For Al2CoIr (Heusler), the strain along [111] under uniaxial stress is sought that brings the density to 10.19 g/cm³, within 0.01 g/cm³, using PBEsol calculations in GPAW. No setting other than -1, 0, +1 and +2 % can be run.

Starting at +2 %, the value is 10.03 g/cm³. So far the result is too low. Because stretching a crystal usually lowers its density, the search moves to 0 %. The result there is 10.13 g/cm³. Drawing a straight line through the last two points puts the target near -1.2 %. At -1 %, the nearest available setting, the value is 10.19 g/cm³. This is within the tolerance, so the search ends.